Searching among crystals that contain tungsten for a wanted density of states near the Fermi level

Target: a density of states near the Fermi level of 0.881 states/eV per atom, with a tolerance of 0.050 states/eV per atom. Candidates: 14 crystals that contain tungsten. Each is calculated in turn with PBE in Quantum ESPRESSO. These calculations start from structures that had already been relaxed with r2SCAN.

The mean atomic mass of each candidate is already known and listed below:

```
candidate         mean atomic mass (u)
ZrWC2 (P-6m2)                    74.77
NbWCN (Pmma)                     75.69
ZrWGe2 (P-6m2)                  105.08
NbWC (P4/nmm)                    96.25
TiWC (P3m1)                      81.24
NbW (P4/nmm)                    138.37
Ta3W3C2N (P3)                   125.82
Ru3W (R-3m)                     121.76
TiW (R3)                        115.85
TiW (CsCl type)                 115.85
HfWN2 (P-6m2)                    97.59
WMo3 (R-3m)                     117.92
TiW (P3m1)                      115.85
Al5RuW2 (P4/mmm)                 75.46
```

Earlier results for crystals that contain tungsten show that those with a higher mean atomic mass mostly have a higher density of states near the Fermi level. We use this to guide the choice.

The calculation for ZrWC2, our first candidate, gives a density of states near the Fermi level of 0.174 states/eV per atom. Because the result is too low, ZrWGe2 is calculated next. Its mean atomic mass of 105.08 u is higher, and it yields 0.888 states/eV per atom. The result is close enough to 0.881 states/eV per atom, so we have found the crystal we were after.